The question considered here is which of 12 crystals of space group F-43m reaches a density of 4.93 g/cm³ to within 0.20 g/cm³. Calculations in UPET with PET-MAD-S 1.6 address it, candidate by candidate.

The following table lists the known mean atomic mass of each candidate.

| candidate | mean atomic mass (u) |
|---|---|
| CsRbAgBiF6 | 64.9 |
| Li2PdSb | 60.5 |
| MgSc4ZnSe8 | 64.4 |
| AgAu2Sn | 155.1 |
| K2AuBi | 121.0 |
| HfSnO4 | 60.2 |
| Cu2S | 53.1 |
| LaYMgOs | 110.6 |
| BaSrHfTiO6 | 54.7 |
| SiGeO4 | 27.5 |
| NaIn5S8 | 61.0 |
| CaLiIn2 | 69.2 |

The choice of candidates draws on earlier results for crystals of space group F-43m, which indicate that a higher mean atomic mass mostly goes together with a higher density. As the first candidate, K2AuBi is calculated, yielding a density of 6.97 g/cm³. This value is too high, so a crystal with a lower mean atomic mass is considered next: LaYMgOs, whose mean atomic mass is 110.6 u. It gives 7.82 g/cm³. The result for LaYMgOs moved away from the target, contrary to the rule of thumb, which shows that the mean atomic mass is not the only factor. To lower the result, a candidate with a lower mean atomic mass is selected, namely CaLiIn2 (69.2 u). It yields 4.82 g/cm³. This crystal is therefore the one that was sought, and the search ends after three runs.